Which biaxial strain in the plane normal to [111] yields the wanted volume per atom for SrTiO3 (cubic perovskite)

The volume per atom of SrTiO3 (cubic perovskite) should come to 11.43 Å³, within 0.01 Å³. The biaxial strain in the plane normal to [111] that achieves this is sought with PBEsol in the unnamed code. Runs are possible only at -2.5, -2, -1.5, -1, -0.5 and 0 %.

Run one: -2 %, giving 11.47 Å³. Current value: too high. It is known that stretching a crystal usually gives it more volume. Accordingly, -2.5 % comes next and gives 11.40 Å³. No setting hits the target. -2.5 % and -2 % are neighbours, and 11.43 Å³ lies between their results, but neither result is within the tolerance. Closest is -2.5 %, with 11.40 Å³. A straight line between the two reaches 11.43 Å³ at about -2.29 %.